Using PBE in Quantum ESPRESSO 7.5, we searched for the biaxial strain in the (001) plane giving a band gap of 1.5 eV for Ga2O3 (C2/m), to within 0.1 eV. Only the settings -1.5, 0, +1.5 and +3 % were accessible to the calculations.

Starting at 0 %, we obtained 2.0 eV.
The value was above the target, and the direction was not yet known, so we tried +1.5 % next. This gave 1.8 eV.
Following a straight line through the previous two runs to about +3.8 %, we ran at the nearest setting, +3 %, and obtained 1.5 eV.
The value was within the tolerance, which ended the search.